The task is to pick out, from 9 crystals that contain magnesium, one with a volume per atom of 8.7 Å³ within 0.2 Å³. The candidates are calculated singly with PBE+U in VASP 6.6.1.

Below is the mean atomic mass for every candidate, known before the search starts.

```
candidate    structure  mean atomic mass (u)
Rb3Mg2NiF9    P6_3/mmc                 35.65
Mg2MnFe2O5          P1                 29.52
Mg2Zr2Cr2O9      P-3c1                 31.94
Mg4Cr2O7          Cmce                 24.09
Mg2ZnCo2O5          P1                 31.19
CaMgCoF6         P-31c                 26.37
MgCrB3O7          Cmme                 18.39
Mg3Ni2O6          R-3c                 26.03
GdMg16Al12         R3m                 30.00
```

In earlier results for crystals that contain magnesium, those with a higher mean atomic mass have tended to show a larger volume per atom, and we use that to choose the next candidate.

Starting with Rb3Mg2NiF9, we get a volume per atom of 14.7 Å³.

The result is above the target, so the next pick has a lower mean atomic mass. That is CaMgCoF6, with 26.37 u, and it gives 13.2 Å³.

The value is too high, so we went for MgCrB3O7, which has a lower mean atomic mass of 18.39 u. It gives 8.7 Å³.

So this is the crystal we were looking for, and the search ends after three runs.